The aim is to find the pressure at which the minimum direct gap of Ga3AlAs4 (P-43m) reaches 0.68 eV, within 0.03 eV. Calculations with PBE in CP2K 2026.2 are used to answer this. Calculations are available only at 0, 2, 4 and 6 GPa, so the question can be answered only for these settings.

A first calculation is made at 0 GPa and gives 0.46 eV.

Because the opening run at the extreme end of the range already produced a value below the target, the search could move in one direction only. At 4 GPa the result was 0.86 eV.

A straight line through the last two runs reaches the target at about 2.2 GPa. The nearest available setting is 2 GPa, which gives 0.67 eV.

Since the target of 0.68 eV is met within the tolerance, the search stops here.

Listed in the table that follows are all of the runs discussed above, from first to last.

| pressure (GPa) | minimum direct gap (eV) |
|---|---|
| 0 | 0.46 |
| 4 | 0.86 |
| 2 | 0.67 |